# Search among films that contain aluminium for a wanted work function

Calculations with PBEsol (VASP 6.6.1) were run on one candidate after the other to find which of 9 films that contain aluminium has a work function of 3.77 eV, with a tolerance of 0.03 eV.

From earlier calculations, the mean nearest-neighbour distance is already known for every candidate. These values are collected below.

```
candidate         crystal structure                     film  mean nearest-neighbour distance (Å)
Al6NiPt2Ru3(010)               Cmmm                   19.2 Å                                2.538
MgAl(10-10)                    R-3m                    7.0 Å                                2.843
NbAl(010)                      Cmmm                   12.9 Å                                2.770
Al4Cd(10-11)                   R-3m                   10.0 Å                                2.751
Li5Mg6Al9(111)                    –  12 Å, Mg at the surface                                2.779
Al2CoCu3(11-20)                R-3m                    5.8 Å                                2.327
Al12W(001)                     Im-3                    7.5 Å                                2.674
Ti2Al3Ru(010)                     –  12 Å, Ru at the surface                                2.684
AlFe2Co(110)                 P4/mmm                    3.8 Å                                2.356
```

Among films that contain aluminium, a larger mean nearest-neighbour distance has mostly gone with a smaller work function in earlier results, and the choice of candidates follows this trend.

1. The search opens with Al2CoCu3(11-20), whose work function comes out at 4.50 eV.
2. The value lies above the target. The search therefore moves to Ti2Al3Ru(010), whose mean nearest-neighbour distance of 2.684 Å is larger, and obtains 4.42 eV.
3. As the value is above the target, MgAl(10-10) is chosen next for its larger mean nearest-neighbour distance of 2.843 Å, and it gives 3.77 eV.

This crystal is therefore the one sought, and the search ends here.